The search described here concerns the biaxial strain in the (001) plane at which the maximum zone-centre phonon frequency without LO shift of Mg3ZnO4 (Cmmm) attains 518 cm⁻¹, allowing a deviation of 2 cm⁻¹. It relies on calculations with PBE, run in the unnamed plane-wave code. Calculations can be performed only at the following settings: -1.2, 0, +1.2 and +2.4 %.

An initial calculation at 0 % yields 542 cm⁻¹. This value is too high, and a single run does not indicate in which direction to proceed. A second run is therefore made at +2.4 %, giving 517 cm⁻¹. The target is thereby reached within the tolerance, and the search closes after two runs. An interpolation between the runs indicates that exactly 518 cm⁻¹ corresponds to about +2.30 %.